The aim is to find the biaxial strain in the (110) plane at which Nb4N3 (I4/mmm) has an in-plane stress of -3.485 GPa to within 0.600 GPa, using PET-OMat-S in UPET 0.3.1. Only -1.5, -0.75, +0.75 and +1.5 % can be used as settings for the runs.

A first calculation at +0.75 % yields 3.366 GPa. So far the result is too high, and more stretching needs more tensile stress. That points to -1.5 %, which gives -6.521 GPa.

A straight line through the last two runs reaches the target at about -0.81 %. The nearest available setting is -0.75 %, which gives -3.284 GPa. That is within the tolerance of the target, so the search stops here.